### On the biaxial strain in the (001) plane required for a target minimum direct gap in Zr3HfO8 (P-42m)

At which biaxial strain in the (001) plane the minimum direct gap of Zr3HfO8 (P-42m) reaches 4.143 eV, within 0.010 eV, is determined below by a series of LDA calculations in SIESTA 5.4.2. The available runs are restricted to the settings -1, 0, +1 and +2 %.

A first calculation at 0 % gives 4.119 eV. This is below the target, and a single run does not show in which direction to move. A second run is therefore made at -1 %. It gives 4.177 eV. Neither -1 % nor 0 %, which are neighbours among the available settings, gives a result within the tolerance, although the target of 4.143 eV lies between them. The nearest is 0 % with 4.119 eV. Interpolating linearly, the target would be reached at about -0.4 %.